# Setting the strain along [010] under uniaxial stress to obtain a given uniaxial stress for ZrO2 (Pca2_1)

For ZrO2 (Pca2_1), we search for the strain along [010] under uniaxial stress that gives a uniaxial stress of 6.5 GPa, within 1.0 GPa, using rigid-ion Morse as implemented in LAMMPS 22 Jul 2025. We compute this quantity only at -3, -1.5, +1.5 and +3 %.

The first run, at -1.5 %, gives -6.1 GPa. So far the value is too low. The known trend that more stretching needs more tensile stress points toward +3 %, and the run there produces 12.2 GPa. A straight line through the last two runs reaches the target at about +1.6 %. The nearest available setting, +1.5 %, gives 6.2 GPa. The result meets the tolerance, and no further runs are needed.